To find which of 9 crystals of space group I-4m2 that contain tin comes within 0.60 GPa of a bulk modulus of 78.11 GPa, I ran GFN1-xTB in tblite for one candidate at a time.

For each candidate, the volume per atom is known from previous calculations:

| candidate | volume per atom (Å³) |
|---|---|
| Si4Ge5Sn | 23.98 |
| Ge4Sn | 25.81 |
| Si9Sn | 22.82 |
| Si2GeSn3 | 27.73 |
| Si4GeSn | 23.78 |
| Si4SnC5 | 11.66 |
| Si2Sn | 25.14 |
| Si5Sn | 23.39 |
| Si2Ge3Sn | 24.54 |

Earlier results for crystals of space group I-4m2 that contain tin show that those with a larger volume per atom mostly have a lower bulk modulus. I used this to choose the candidates.

The first candidate is Si5Sn, with a bulk modulus of 81.03 GPa.

That is too high, so the next candidate has a larger volume per atom: Si4GeSn, at 23.78 Å³. It gives 78.51 GPa.

This is the crystal in question. The search is finished after two runs.